This entry searches 8 crystals that contain carbon for one with a band gap of 2.37 eV, within 0.20 eV. Each candidate is calculated in turn with SOGGA in VASP. Before these calculations, all structures had been relaxed with HSE06+D3.

Below is the mean atomic mass of each candidate, known beforehand.

```
candidate  structure  mean atomic mass (u)
H12C11S          P-1                   7.3
Se2C          rutile                  56.7
CS2             Pnma                  25.4
Te2C            Pnma                  89.1
Se2C            Pnma                  56.7
CO2             Pnma                  14.7
CF4             C2/c                  17.6
CS2             Cmce                  25.4
```

As a guide, earlier results show that crystals that contain carbon with a higher mean atomic mass mostly have a smaller band gap.

The first candidate is CS2 (Cmce), and its band gap comes out as 3.26 eV.

That is above the target. Next comes Se2C (rutile), with a higher mean atomic mass of 56.7 u, and it gives 2.41 eV.

This crystal is within the tolerance, and the search is complete.